**ZnSiN2 (R3m): finding the biaxial strain in the (0001) plane that gives the wanted minimum direct gap**

To find the biaxial strain in the (0001) plane at which the minimum direct gap of ZnSiN2 (R3m) comes to 0.80 eV, give or take 0.01 eV, I did a series of PBEsol+D3(BJ) runs in GPAW 26.7.0. All structures come from an earlier relaxation with PBE+D3(BJ). Runs are possible at -1.5, -0.75, 0, +0.75 and +1.5 % and at no other settings.

I started at 0 %, which gives 0.70 eV. The value is below the target. To see which direction raises it, I ran -1.5 % next and got 0.80 eV. This meets the target of 0.80 eV within the tolerance, and I stopped after two runs.